**A chosen mean nearest-neighbour distance sought among crystals that contain germanium**

The question was which of 13 crystals that contain germanium has a mean nearest-neighbour distance of 2.2352 Å, within 0.0300 Å. The mean nearest-neighbour distance was calculated with r2SCAN in VASP 6.6.1, for one candidate at a time. For each candidate, the mean atomic mass, which was known beforehand, is given in the following table.

```
candidate,mean atomic mass (u)
In3Ge2BiTe8 (Pm),122.8
MgGeSb2 (P3m1),85.1
Ni3Si2Ge (Pmm2),50.8
CsKGeH6O6 (R3),23.1
Ge5SnPb4 (I-4),131.1
Si4Ge5Sn3C4 (Cm),55.0
Si2GeSn3N8 (Pm),42.6
HfGeN2 (P4/mmm),69.8
Cu2Ge (Pnma),66.6
Si2Ge5Sn3 (R3m),77.5
Si2Ge3Sn2C (Pm),65.4
ZrHfTiGeO8 (P222),43.2
Si2GeSnC2 (Imm2),45.3
```

Among crystals that contain germanium, earlier results indicate that the mean nearest-neighbour distance is mostly larger where the mean atomic mass is higher. This served as a guide in the search.

The first candidate taken was Cu2Ge, and its mean nearest-neighbour distance came out as 2.5630 Å.

Too high a result was obtained, and the next candidate, ZrHfTiGeO8, was picked for its lower mean atomic mass of 43.2 u. Its result is 1.8846 Å.

By a linear estimate through the last two results, the target lies at a mean atomic mass of about 55.3 u. Among the remaining candidates, Si4Ge5Sn3C4 is closest, at 55.0 u, and gave 2.1261 Å.

A linear estimate from the last two results places the target at a mean atomic mass of about 60.3 u. The nearest remaining candidate is Si2Ge3Sn2C, at 65.4 u, which gave 2.2247 Å.

With this value the target of 2.2352 Å is reached within the tolerance, and this crystal was taken as the answer after four runs.